At which biaxial strain in its plane does the ionisation energy of GeSe (single layer) come to 4.642 eV, within 0.020 eV? The following runs with r2SCAN+rVV10 in VASP 6.6.1 settle this. The relaxation of the structures was carried out with PBE, before the calculations reported here. Only the settings 0, +0.75, +1.5 and +3 % can be used for runs.

The search begins with a run at +1.5 %, which gives 4.887 eV.

The value is too high. With only one run we cannot tell the direction, so we try +0.75 % next and get 4.772 eV.

Drawing a straight line through the last two results, we expect the target near -0.10 %. We run the closest available setting, 0 %, and get 4.650 eV.

The result is within the tolerance, which ends the search.